Searching crystals of space group R-3m for a target volume per atom

This entry identifies which of 10 crystals of space group R-3m has a volume per atom of 12.78 Å³, within 0.60 Å³. It calculates the volume per atom for one candidate at a time with PBE in VASP. For every candidate, the mean atomic mass is already known and appears in the table.

```
candidate	mean atomic mass (u)
LaCuTe2	114.41
V2W	95.24
Li3Si2N	15.17
Ti2Be	34.92
InAs2	88.22
MgSi2N	23.62
Hf2TaN2	113.19
Cs2In	126.88
Ti2Se3	66.53
TaAl3O	55.58
```

Among crystals of space group R-3m, a higher mean atomic mass mostly goes with a larger volume per atom, according to earlier results. The search uses this to choose candidates.

Starting with MgSi2N, the search obtains 15.10 Å³. The result exceeds the target. The search moves to a lower mean atomic mass and takes Li3Si2N (15.17 u), which gives 12.84 Å³. The search ends here, after two runs, with this crystal as the answer.